Looking for the biaxial strain in the (0001) plane that puts the band gap of Ga4TeSe3 (P3m1) at 0.836 eV to within 0.020 eV, using HSE06@PBE calculations in GPAW. Before these calculations, all structures had been relaxed with PBE+D3(BJ). The available settings are limited to -0.5, 0, +0.5 and +1 %, and the answer must be sought among these.

Starting point 0 %, result 1.098 eV.

That is too high, and one run doesn't show which way to go, so we tried +1 % next. It gives 0.829 eV. That matches 0.836 eV within the tolerance. Search finished.